The question is which of 14 crystals of space group Pm-3m has a Young's modulus of 274.9 GPa, within 8.0 GPa. The Young's modulus is calculated with PBEsol in VASP 6.6.1, for one candidate at a time. The table below lists the mean nearest-neighbour distance of each candidate. These values come from earlier calculations.

```
candidate	mean nearest-neighbour distance (Å)
CaPb3S4	2.92
Sc3TlB	2.51
Zr4PN3	2.38
TiIn3N4	2.29
Li8SeO3	2.13
CaB6	1.86
Sc3GaC	2.40
Ba4Te3S	3.41
Sc3GeSn	2.68
AlFe3C	2.01
MgZn3O4	2.13
La3TlC	2.80
NdB6	1.83
Y3SnC	2.62
```

Earlier results for crystals of space group Pm-3m show that those with a larger mean nearest-neighbour distance mostly have a lower Young's modulus. This guides the choice. The search starts with Sc3GeSn. It gives 100.4 GPa. The value is too low. So the search moves to a smaller mean nearest-neighbour distance. The next candidate is NdB6 (1.83 Å), which gives 279.3 GPa. That matches the target. No further crystal needs to be checked.